The search covers 13 crystals of space group Pnnm. Its aim is a density of 7.164 g/cm³, within 0.300 g/cm³. Each step is one calculation with PBE in SIESTA 5.4.2.

Already known for all candidates is the mean atomic mass. It appears in the table.

```
candidate  mean atomic mass (u)
CoNiSn2                    88.8
OsP2                       84.1
RuP2                       54.3
CaBr2                      66.6
AlHO2                      15.0
LiO2                       13.0
CrS2                       38.7
OsSb2                     144.6
OsS2                       84.8
NiCuGe2                    66.9
RuS2                       55.1
TaMoN2                     76.2
CaF2                       26.0
```

Earlier results for crystals of space group Pnnm show a trend. Those with a higher mean atomic mass mostly have a higher density. This guides the choice of candidate.

1. The calculation for TaMoN2 comes first. Its density is 12.024 g/cm³.
2. This is above the target. The next candidate should have a lower mean atomic mass. The choice is CaF2 (26.0 u), which gives 2.618 g/cm³.
3. If the last two results are joined by a straight line, the target corresponds to a mean atomic mass of roughly 50.3 u. Among those not yet calculated, RuP2 (54.3 u) is nearest, and the result is 6.089 g/cm³.
4. The linear estimate from the last two results is a mean atomic mass of roughly 63.1 u. CaBr2, with 66.6 u, is the closest of those left, and its result is 3.289 g/cm³.
5. The result for CaBr2 moved away from the target. This runs against the rule of thumb. So the mean atomic mass is not all that counts. The search goes on. A result that is too low calls for a higher mean atomic mass. The candidate NiCuGe2 has 66.9 u. It yields 7.354 g/cm³.

With this result the search is complete after five runs. This crystal is the answer.